Calculations with vdW-DF-C09 in SIESTA were run on 12 crystals that contain iridium, one at a time, to find one whose formation energy reached -1.04 eV/atom within 0.02 eV/atom. Earlier calculations had given the mean nearest-neighbour distance for every candidate. These values are listed below.

```
candidate           mean nearest-neighbour distance (Å)
Pt2IrTe6 (C2/m)                                    2.69
IrRu3 (Imm2)                                       2.65
Pd3Pt2IrGe3 (Pm)                                   2.51
Ta3AlCo6Ir2 (Cm)                                   2.41
PdIrGe (Pm)                                        2.48
IrO2 (rutile)                                      1.96
IrSO (Cmmm)                                        2.10
Al6CuPt3Ir2 (Cmmm)                                 2.64
PtIr2RuSi4 (Pm)                                    2.42
LaIr5 (P6/mmm)                                     2.71
CoPtIr2Si4 (Pm)                                    2.37
Pd3PtIr2Ge3 (Pm)                                   2.49
```

Previous results for crystals that contain iridium had shown that the formation energy was mostly higher where the mean nearest-neighbour distance was larger. This was used to pick candidates.

The first crystal calculated was IrRu3, with a result of -0.05 eV/atom. The last result was above the target. Next was IrO2, chosen for its smaller mean nearest-neighbour distance of 1.96 Å, and it gave -1.04 eV/atom. That matched the target of -1.04 eV/atom within the tolerance, and the search among crystals stopped here.